The search looks among 9 crystals of three elements for one with a mean nearest-neighbour distance of 2.7482 Å, within 0.0400 Å. Each candidate is calculated in turn with r2SCAN in the unnamed code.

The mean atomic mass is already available for each candidate. It is shown in the table.

| candidate | structure | mean atomic mass (u) |
|---|---|---|
| MnZn5O6 | Cm | 39.8 |
| Ta3NbCr8 | P3m1 | 87.6 |
| Zr2CN | P-3m1 | 52.1 |
| NaSbTe2 | P3m1 | 100.0 |
| MnFePd6 | Fm-3m | 93.7 |
| PbSeO3 | P2_1/m | 66.8 |
| Hf3C3N8 | Imm2 | 48.8 |
| WMoO6 | P4mm | 47.0 |
| Ga4AsN3 | P3m1 | 49.5 |

Earlier results for crystals of three elements suggest a rule. A higher mean atomic mass mostly comes with a larger mean nearest-neighbour distance. Candidates were chosen with this in mind. The search begins with MnZn5O6, which gives 1.9752 Å. This falls short of the target. PbSeO3 is chosen next, since its mean atomic mass of 66.8 u is higher. The result is 1.8587 Å. For PbSeO3, the value went the wrong way. So the mean atomic mass alone does not decide the result. The search goes on. As the result falls short of the target, the search turns to a crystal with a higher mean atomic mass, namely NaSbTe2 (100.0 u), and obtains 2.8873 Å. A straight line through the last two results puts the target at a mean atomic mass of about 95.5 u. Of the remaining candidates, MnFePd6 comes nearest, with 93.7 u. It gives 2.7428 Å. At 2.7428 Å, MnFePd6 meets the target of 2.7482 Å. This took four runs in all.